Lattice parameter a of MnGa2SiO6 (P-6m2) versus pressure: search for a target value

For MnGa2SiO6 (P-6m2), the pressure giving a lattice parameter a of 3.186 Å (within 0.002 Å) is determined by PET-OMat-S calculations in UPET 0.3.1. The available settings are limited to 0, 3, 6 and 9 GPa.

We start at 9 GPa and obtain 3.161 Å. The result so far is too low. The search continues on the side indicated by the fact that pressure usually shortens the lattice parameters, with 6 GPa giving 3.173 Å. By linear estimate from the last two runs, the target lies at about 2.8 GPa. The run at 3 GPa, the nearest setting available, gives 3.187 Å. This is within tolerance of the target, 3.186 Å, and the search ends after three runs.